## Locating the pressure at which Ta3NbCN3 (Cm) reached the desired density

The question was at which pressure the density of Ta3NbCN3 (Cm) would reach 10.92 g/cm³, within 0.03 g/cm³. Calculations with PBE in CP2K were used to answer it. Only the settings 0, 3, 6 and 12 GPa were open to calculation.

The value obtained in the first run, at 0 GPa, was 10.76 g/cm³. The current result was too low. As pressure raises the density, the setting was moved to 6 GPa, where the value came out at 11.04 g/cm³. A straight line through the two most recent runs met the target at roughly 3.4 GPa. Since 3 GPa was the nearest available setting, it was taken next. It gave 10.91 g/cm³. Since the value was within the tolerance, the search concluded, having required three runs in all.